Searching crystals of space group Pm-3m for a given density of states near the Fermi level

Which of 10 crystals of space group Pm-3m has a density of states near the Fermi level of 0.45 states/eV per atom, within 0.02 states/eV per atom? We calculate the density of states near the Fermi level with MS2 in GPAW 26.7.0, one candidate at a time. Earlier calculations give the mean nearest-neighbour distance of each candidate, as the following table lists.

| candidate | mean nearest-neighbour distance (Å) |
|---|---|
| Te | 3.1333 |
| Ga4C | 2.3324 |
| YB6 | 1.8204 |
| In | 2.9984 |
| SrP6 | 2.3255 |
| CaP6 | 2.3249 |
| Bi | 3.2158 |
| LaB6 | 1.8516 |
| Ge | 2.6608 |
| CaC6 | 1.5253 |

Among crystals of space group Pm-3m, a larger mean nearest-neighbour distance mostly goes with a higher density of states near the Fermi level, as earlier results show. The search uses this relation to choose its candidates. The search starts with SrP6. Its density of states near the Fermi level is 0.37 states/eV per atom. Too low a value calls for a larger mean nearest-neighbour distance. With 2.6608 Å, Ge fits, and its calculation yields 0.45 states/eV per atom. Here the result agrees with the target of 0.45 states/eV per atom, which identifies this crystal as the one sought.